Which of 12 crystals of space group P-3m1 has a maximum zone-centre phonon frequency without LO shift of 254 cm⁻¹, within 20 cm⁻¹? The maximum zone-centre phonon frequency without LO shift is calculated for one candidate at a time with PBEsol in the unnamed plane-wave code. The candidates and their volume per atom, as found in earlier calculations, are as follows.

```
candidate   volume per atom (Å³)
Fe2Si                      10.39
ScGa2InO6                  11.25
SiGe3                      21.99
Ti3Ni2                     14.85
MnCu2N2                     9.40
Ba3HfTi2O9                 13.10
Y2InN3                     13.68
Au2PdSn3                   21.41
Mg2SiO4                    10.48
Zr3C2N                     12.45
LaLuAl2O6                  12.29
Ti2Ni                      14.40
```

Earlier results for crystals of space group P-3m1 show that those with a larger volume per atom mostly have a lower maximum zone-centre phonon frequency without LO shift. This guides the choice of the next candidate.

The search starts with ScGa2InO6, whose maximum zone-centre phonon frequency without LO shift comes out as 667 cm⁻¹.

Since the value is too high, the search turns to a larger volume per atom, choosing Ti3Ni2 (14.85 Å³). It gives 261 cm⁻¹.

Since the value is within the tolerance, this crystal is the answer, and no further crystals need to be checked.